Screening crystals that contain strontium for a desired mean nearest-neighbour distance

This search covers 12 crystals that contain strontium. The target is a mean nearest-neighbour distance of 2.055 Å, within 0.040 Å, calculated with LDA in SIESTA 5.4.2 for one candidate at a time.

For all candidates the mean atomic mass is known in advance, as listed here.

\begin{tabular}{lr}
\hline
candidate & mean atomic mass (u) \\
\hline
Ba3SrO4 (Pm-3m) & 70 \\
SrHBr (P4/nmm) & 56 \\
Sr2CaBi2 (P-3m1) & 127 \\
Sr2SnPbO6 (P4mm) & 60 \\
SrPbSe2 (R-3m) & 113 \\
BaSrBrN (P2/m) & 80 \\
Sr2WMoO8 (I-4) & 49 \\
Sr2ZrRuO6 (I4/m) & 46 \\
SrPbS2 (P4/mmm) & 90 \\
SrS (rock salt) & 60 \\
Sr2AlSbO6 (Fm-3m) & 42 \\
SrCdSbF (P4/nmm) & 85 \\
\hline
\end{tabular}

The choice is guided by earlier results for crystals that contain strontium: in these, a higher mean atomic mass mostly accompanies a larger mean nearest-neighbour distance.

First, Sr2SnPbO6 is calculated, giving 2.167 Å.

Since the result is too high, SrHBr is chosen next for its lower mean atomic mass of 56 u. The result is 2.686 Å.

The result for SrHBr does not follow the rule of thumb and lies further from the target. Factors other than the mean atomic mass must matter, so the search is continued. Since the result is too high, Sr2AlSbO6 is chosen next for its lower mean atomic mass of 42 u. The result is 2.064 Å.

With the target at 2.055 Å, this result is close enough, and the search concludes with this crystal.